The minimum direct gap of Ti2SnPbO6 (P4/mmm) depends on the pressure, and the task is to find the setting at which it equals 1.16 eV within 0.01 eV. All calculations use PBEsol in GPAW. The crystal structures were not relaxed with the method used for the properties but, in a preceding step, with PBE. The calculations are possible at the settings 0, 3, 6 and 12 GPa and at no others.

The initial run is made at 0 GPa and gives 1.29 eV. With the first run at an extreme setting and its value too high, all remaining choices lay on one side. Of these, 6 GPa was taken next. Its result was 1.22 eV. By a linear estimate from the two most recent runs, the target lies at about 11.1 GPa. The calculation at the nearest available setting, 12 GPa, gives 1.16 eV. With this result the target of 1.16 eV is met within the tolerance, and the search ends.